# A search of crystals of two elements for a chosen band gap

A band gap of 4.638 eV, within 0.200 eV, is sought among 14 crystals of two elements. The band gap of each candidate is obtained separately from a PBE+D4 calculation in VASP. The crystal structures used here had been relaxed beforehand with PBEsol.

The mean atomic mass of every candidate is already known and is listed below.

| candidate | structure | mean atomic mass (u) |
|---|---|---|
| MgSe | wurtzite | 51.64 |
| SiO2 | P3_221 | 20.03 |
| Au2Br3 | R-3c | 126.73 |
| SrF2 | fluorite | 41.87 |
| RbBi2 | I4_1/amd | 167.81 |
| Bi2O3 | P2_1/c | 93.19 |
| CsCl | P6_3/mmc | 84.18 |
| K2Br3 | R-3c | 63.58 |
| LaTe | rock salt | 133.25 |
| Li2Br3 | R-3c | 50.72 |
| Ga2Se3 | P6_122 | 75.27 |
| Si3N4 | P31c | 20.04 |
| Cu2Br3 | R-3c | 73.36 |
| ZnS | P6_3mc | 48.72 |

Earlier results for crystals of two elements point to a tendency for the band gap to be smaller when the mean atomic mass is higher, and the search makes use of this.

1. The first candidate is SrF2, with a calculated band gap of 7.021 eV.
2. The value is too high, which points to a higher mean atomic mass. The next choice, CsCl at 84.18 u, yields 4.538 eV.

The result lies within the allowed deviation from the target, and this crystal ends the search.